For TaSeS (single layer), I want the biaxial strain in its plane that puts the film height at 3.179 Å, within 0.006 Å. The runs use SevenNet-0 in SevenNet 0.13.0. Runs were possible only at 0, +1, +2 and +4 %, so the answer is limited to these settings.

Starting at 0 %, I get 3.208 Å.

At the extreme setting used first, the computed value is too high. The remaining settings lie on a single side, and +1 % is taken next. It gives 3.178 Å.

This result is within the tolerance, which ends the search after two runs.

Between the runs, interpolation gives about +0.97 % for exactly 3.179 Å.